For SnO2 (rutile), the volume per atom depends on the uniaxial strain along z. Runs with PBEsol in the unnamed plane-wave code find the uniaxial strain along z that gives 12.47 Å³, within 0.02 Å³. The choice of setting is limited to 0, +0.6, +1.2, +1.8, +2.4 and +3 %.

At +1.2 %, the first run gives 12.32 Å³. Result so far: too low. From physics, stretching a crystal usually gives it more volume. The search therefore continues with +2.4 %, which gives 12.47 Å³. The target 12.47 Å³ is met within the tolerance. The search ends here.